The aim was to find, among 9 crystals of space group R-3m, a crystal with a formation energy of -2.976 eV/atom within 0.070 eV/atom. Calculations used PBEsol in VASP 6.6.1, one candidate after another. Earlier calculations give the mean nearest-neighbour distance of every candidate. These values are listed below.

```
candidate  mean nearest-neighbour distance (Å)
InOF                                      2.21
Ta5CN4                                    2.18
MgSn2As2                                  2.77
CuBiSe2                                   2.72
Sc2GeTe4                                  2.80
MgTi4O8                                   2.00
RbKMn2O3                                  2.19
Hf2Ti2CN3                                 2.18
Zr4WSi5                                   2.62
```

We guided the choice by a trend seen in earlier results for crystals of space group R-3m. Those with a larger mean nearest-neighbour distance mostly show a higher formation energy. We began with CuBiSe2, which gives -0.189 eV/atom. To lower the result, we chose MgTi4O8, whose mean nearest-neighbour distance is smaller (2.00 Å). This gives -2.987 eV/atom. The result is within the tolerance, so the search ends with this crystal after two runs.